Which of the crystals that contain calcium has the required maximum zone-centre phonon frequency without LO shift

This search covers 12 crystals that contain calcium. The goal is a maximum zone-centre phonon frequency without LO shift of 781.0 cm⁻¹ within 40.0 cm⁻¹, and candidates are calculated one after another using PBEsol in the unnamed plane-wave code. The mean nearest-neighbour distances of the candidates, known from earlier calculations, are as follows:

```
candidate  structure  mean nearest-neighbour distance (Å)
CaMgC2O6         R-3                                 1.48
CaF2            Pnma                                 2.30
CaF2          rutile                                 2.24
CaF2            Pnnm                                 2.24
CaSO4           Cmcm                                 1.63
CaCdC2O6         R-3                                 1.50
BaCaTi2O6       Pmm2                                 2.02
CaZnC2O6         R-3                                 1.48
CaTiO3        I4/mcm                                 2.03
Ca3InO         Pm-3m                                 2.61
CaF2        fluorite                                 2.35
CaZrAl2O6        R32                                 1.93
```

For crystals that contain calcium, previous results indicate that the maximum zone-centre phonon frequency without LO shift mostly falls as the mean nearest-neighbour distance rises: a larger mean nearest-neighbour distance tends to mean a lower maximum zone-centre phonon frequency without LO shift. The choice of candidate follows this trend.

We start with CaSO4. It gives 1126.0 cm⁻¹.

That is above the target, so the next candidate should have a larger mean nearest-neighbour distance: BaCaTi2O6, whose mean nearest-neighbour distance is 2.02 Å. It gives 789.8 cm⁻¹.

That meets the requirement, and this crystal is the one the search was after. The search took two runs.